We screen 11 crystals that contain beryllium for a mean nearest-neighbour distance of 2.6104 Å, allowing 0.0100 Å, with sequential r2SCAN calculations in VASP 6.6.1.

The following table gives the known mean atomic mass of each candidate.

```
candidate	structure	mean atomic mass (u)
BeTe	rock salt	68.31
ZnBeO2	I-42d	26.60
Mn2BeSeS2	P3m1	43.66
Mg3BeTe4	P-43m	74.04
BeNi	CsCl type	33.85
Lu2BeP2S	P-6m2	75.49
Be2GeSnBi4	I-4	130.66
Be2SiSnSb2As2	P1	69.77
BePt2Si	Heusler	106.81
Zn3Be2Se4S	I-4m2	56.21
Be2AlNi3	P-3m1	36.85
```

The choice follows a trend from earlier results: among crystals that contain beryllium, a higher mean atomic mass mostly comes with a larger mean nearest-neighbour distance.

1. The search begins with Mn2BeSeS2, which yields 2.2929 Å.
2. This is too low, so we turn to a crystal with a higher mean atomic mass: Lu2BeP2S, with a mean atomic mass of 75.49 u, gives 2.3582 Å.
3. To bring the value up, we move to BePt2Si, which has a higher mean atomic mass (106.81 u). Its result is 2.5535 Å.
4. The result lies below the target, which points to Be2GeSnBi4 with its higher mean atomic mass of 130.66 u. It yields 2.6046 Å.

This makes it the crystal sought, and the search stops here.